### A target surface energy among films with (111) faces

The task was to identify, among 13 films with (111) faces, a crystal with a surface energy of 0.719 J/m² ± 0.090 J/m². I calculated candidates one by one using PBEsol in VASP. The table below gives the mean nearest-neighbour distance of each candidate, taken from earlier calculations.

```
candidate      crystal structure    film  mean nearest-neighbour distance (Å)
Mg3Cd(111)            Cu3Au type  12.7 Å                                3.103
Ru3Sb(111)            Cu3Au type   4.5 Å                                2.600
Fe(111)                      bcc   7.2 Å                                2.336
LiZn(111)                  Fd-3m   7.0 Å                                2.541
VZn3(111)             Cu3Au type   4.3 Å                                2.497
Cs2IrCl6(111)              Fm-3m  11.7 Å                                2.595
Al2Au(111)          antifluorite  13.9 Å                                2.572
Au(111)                      bcc   8.4 Å                                2.717
AgPt3(111)            Cu3Au type   9.1 Å                                2.750
Cs2SnCl6(111)              Fm-3m   6.0 Å                                2.693
PtSn2(111)              fluorite   3.7 Å                                2.763
FeNi3(111)            Cu3Au type   6.0 Å                                2.436
Cu3Pt(111)            Cu3Au type   4.2 Å                                2.531
```

Among films with (111) faces, earlier results indicate that a larger mean nearest-neighbour distance usually comes with a lower surface energy. This tells me which candidate to try.

Starting candidate: Ru3Sb(111), result 1.387 J/m².

The result is above the target. Next came AgPt3(111), with a larger mean nearest-neighbour distance of 2.750 Å, which gave 1.515 J/m².

Against the rule of thumb, AgPt3(111) moved away from the target. Since the mean nearest-neighbour distance does not decide everything, I carried on. Since the value exceeds the target, I took PtSn2(111), whose mean nearest-neighbour distance is larger at 2.763 Å. The result was 0.742 J/m².

This is the crystal the search was meant to find, and no further candidates need checking.